The question is which of 10 crystals that contain zinc has a band gap of 0.63 eV, within 0.04 eV. We calculate the band gap with PBE in GPAW, one candidate at a time. The crystal structures were relaxed beforehand with PBEsol, a different method from the one used for these values. To guide the choice, the table gives the mean atomic mass of every candidate, which we already have.

| candidate | mean atomic mass (u) |
|---|---|
| ZnO (P4_2/mnm) | 40.7 |
| Zn3CdTe2S2 (Cmm2) | 78.5 |
| Zn2Cd3TeSeS3 (P1) | 77.1 |
| Zn3CdAu4 (R-3m) | 137.1 |
| CaZn5CdPt5 (P3m1) | 121.2 |
| ZnCdTeSe (Pmm2) | 96.1 |
| ZnCu (CsCl type) | 64.5 |
| HfZnCdSnO6 (R3) | 57.1 |
| MgSc4ZnS8 (F-43m) | 37.6 |
| Zn3Pt3As2 (Pmm2) | 116.4 |

We let earlier results guide the search. For crystals that contain zinc, those with a higher mean atomic mass have mostly shown a smaller band gap. Our first calculation was for Zn2Cd3TeSeS3. Its band gap is 0.89 eV. Since the value is too high, we picked ZnCdTeSe, which has a higher mean atomic mass of 96.1 u. The result is 0.65 eV. The result lies close enough to 0.63 eV, which makes this crystal the one we wanted. The search ended after two runs.